## Steering TaNb2AlCo8 (R3m) towards a target mean nearest-neighbour distance through the strain along [0001] under uniaxial stress

We set out to find which strain along [0001] under uniaxial stress gives TaNb2AlCo8 (R3m) a mean nearest-neighbour distance of 2.4415 Å, within 0.0004 Å, by calculating with PBEsol in VASP 6.6.1. The choice is limited, as the calculations can be carried out only at -0.5, 0, +0.5 and +1 %.

At -0.5 %, the starting point, the result is 2.4376 Å. At this point the value is too low. It is well established that stretching a crystal usually moves its atoms apart, so +0.5 % is the sensible next step. It gives 2.4448 Å.

The linear estimate from the two latest runs is about +0.04 %. Running at 0 %, the nearest possible setting, gives 2.4413 Å. Close enough to the target of 2.4415 Å, that result ends the search.